Finding the strain along [001] under uniaxial stress at which CaSe (rock salt) reaches a target volume per atom

To answer at which strain along [001] under uniaxial stress the volume per atom of CaSe (rock salt) reaches 25.665 Å³ within 0.040 Å³, runs with MACE-MPA-0+D3(BJ) in MACE are carried out. Only the settings 0, +1, +2 and +3 % were available for the runs.

First, 0 % is tried, giving 25.560 Å³. It is known that stretching a crystal usually gives it more volume. With the present value too low, the next run therefore uses +1 %, which yields 25.738 Å³. Between the neighbouring settings 0 % and +1 %, the results bracket the target of 25.665 Å³ without either falling inside the tolerance. The search therefore finds no suitable setting. Closest is +1 %, which gives 25.738 Å³, and a straight line between the two results meets the target at about +0.6 %.